We looked for the thickness of a hydrogen-capped film with (110) faces at which the electron affinity of SiGe (zinc blende) comes to 2.6 eV, allowing a tolerance of 0.1 eV. Each run used HSE06@PBE in GPAW. Structures were relaxed with PBE first, and the properties were then calculated on those fixed structures with a different method. Bear in mind that we can only look at 4, 6, 7.9 and 9.9 Å, since those are the settings for which runs can be done here.

Starting from 7.9 Å, the first result is 3.1 eV.

That is too high, and one run alone does not show which way to move, so a second run was made at 4 Å. It gives 2.6 eV. That is close enough to the target of 2.6 eV, and the search ends.